## Finding the biaxial strain in the (001) plane at which AlAs (zinc blende) reaches a target strain normal to the plane

Here the task is to tune the biaxial strain in the (001) plane until the strain normal to the plane of AlAs (zinc blende) is 1.0 %, within 0.1 %. The runs are done with PBEsol in CP2K. The settings you can choose from are -1, -0.5, +0.5 and +1 %, and nothing in between can be run.

We start at −0.5 % and get 0.5 %.

So far the value is too low. Since a crystal that is stretched in a plane usually gets thinner across it, the next run uses −1 %, which gives 1.0 %.

That is close enough to the target of 1.0 %, and we stop after two runs.